Crystals that contain mercury: selection by band gap

Search across 11 crystals that contain mercury. Target band gap: 1.27 eV ± 0.07 eV. Each candidate is run with PBE+D3(BJ) in GPAW 26.7.0. For each candidate, formation energy is already known from earlier calculations:

<table>
<tr><th>candidate</th><th>formation energy (eV/atom)</th></tr>
<tr><td>Ga2HgS4 (I-4)</td><td>-0.6568</td></tr>
<tr><td>MgHgSe2 (P6_3mc)</td><td>-0.6939</td></tr>
<tr><td>MgHgS10 (C2/m)</td><td>-0.1309</td></tr>
<tr><td>HgSnSe3 (P3m1)</td><td>-0.1876</td></tr>
<tr><td>Al2HgSiO6 (P-3m1)</td><td>-1.9786</td></tr>
<tr><td>ZnHg2SeS2 (I-4m2)</td><td>-0.4122</td></tr>
<tr><td>Hg3Bi2S2Cl8 (C2/m)</td><td>-0.8618</td></tr>
<tr><td>HgPI (R3m)</td><td>-0.0285</td></tr>
<tr><td>Cd2Hg2I5Cl3 (Pmm2)</td><td>-0.8021</td></tr>
<tr><td>CdHgSbF (P-6m2)</td><td>-0.5500</td></tr>
<tr><td>Hg2Sb2Te5 (P-3m1)</td><td>-0.1079</td></tr>
</table>

The choice follows a trend seen before in crystals that contain mercury. A higher formation energy there mostly means a smaller band gap.

MgHgSe2 is run first and gives 0.39 eV. Result too low. Next candidate Hg3Bi2S2Cl8, formation energy -0.8618 eV/atom, lower than before. Result 2.97 eV. The last two points, joined by a straight line, reach the target at formation energy ≈ -0.7512 eV/atom. Next Cd2Hg2I5Cl3 (-0.8021 eV/atom): 1.26 eV. This crystal meets the target within tolerance. The search stops here.